At which biaxial strain in the (001) plane does the mean nearest-neighbour distance of Zn2SeS (P-4m2) reach 2.398 Å, within 0.001 Å? Calculations with PBE in VASP 6.6.1 answer this. Calculations can be run at -1, 0, +1 and +2 % only.

Starting at 0 % gives 2.400 Å. The value so far is too high. Since stretching a crystal usually moves its atoms apart, the next run uses −1 %, which gives 2.393 Å. The search ends without a match. The results for −1 % and 0 %, which are neighbours, bracket 2.398 Å, yet both fall outside the tolerance. The closest is 0 % at 2.400 Å, and linear interpolation puts the target near −0.3 %.